This search looks for the pressure at which the band gap of PbZrO3 (cubic perovskite) comes to 2.459 eV, within 0.003 eV, using PBE in VASP 6.6.1. The search is limited to the settings 0, 4, 8 and 12 GPa.

The first run, at 0 GPa, gives 2.325 eV. The opening run at the extreme setting falls short of the target. This leaves settings on one side only, and 4 GPa comes next, with a result of 2.398 eV. A straight line through the two latest results meets the target near 7.3 GPa, so the next run uses 8 GPa and returns 2.459 eV. The search ends at 8 GPa with 2.459 eV, close enough to 2.459 eV, after three runs.